# Which strain along [100] under uniaxial stress gives the wanted uniaxial stress for FeCo3Ni3Ru (P-4m2)

The uniaxial stress of FeCo3Ni3Ru (P-4m2) should come to −1.3 GPa, within 0.3 GPa. The question is which strain along [100] under uniaxial stress achieves this. Runs with PBE in VASP are used to find out. The search is limited to -2, -1, +1 and +2 %. Runs cannot be made at any other setting.

The search starts at −2 %. The result is −2.8 GPa.

So far the result is too low. Since more stretching needs more tensile stress, the search moves to −1 %. That run gives −1.4 GPa.

The result meets the target of −1.3 GPa within the tolerance. The search stops after two runs.